### Screening crystals of the CsCl type by density

Among 10 crystals of the CsCl type, I looked for one with a density of 6.63 g/cm³, within 0.20 g/cm³. I calculated the density with MACE-MPA-0 in MACE 0.3.16, one candidate at a time. Each candidate is listed below with its mean atomic mass, known in advance.

```json
[
  {"candidate": "CdAg", "mean atomic mass (u)": 110.14},
  {"candidate": "MgMo", "mean atomic mass (u)": 60.13},
  {"candidate": "NiSi", "mean atomic mass (u)": 43.39},
  {"candidate": "CrSi", "mean atomic mass (u)": 40.04},
  {"candidate": "SnPb", "mean atomic mass (u)": 162.95},
  {"candidate": "InGe", "mean atomic mass (u)": 93.72},
  {"candidate": "NbAg", "mean atomic mass (u)": 100.39},
  {"candidate": "PtSi", "mean atomic mass (u)": 111.58},
  {"candidate": "HfSn", "mean atomic mass (u)": 148.60},
  {"candidate": "CaCd", "mean atomic mass (u)": 76.24}
]
```

The choice of candidates follows earlier results for crystals of the CsCl type: there, those whose mean atomic mass is higher mostly have a density that is higher as well.

For the first candidate, CrSi, I obtained 5.58 g/cm³.

That is too low, so I moved to a crystal with a higher mean atomic mass: MgMo, at 60.13 u. It gave 5.75 g/cm³.

The result was below the target, so the next run was CaCd, with its higher mean atomic mass of 76.24 u. It gave 4.42 g/cm³.

Against the rule of thumb, CaCd took the value further from the target. The mean atomic mass evidently does not decide everything, but I continued the search. Since the result was too low, the next candidate needed a higher mean atomic mass. I chose CdAg, with 110.14 u, and got 9.44 g/cm³.

Following a straight line through the last two results leads to a mean atomic mass of about 91.16 u. I ran InGe, the nearest remaining candidate at 93.72 u, and obtained 6.77 g/cm³.

This crystal is the one I was looking for, so the search ends here.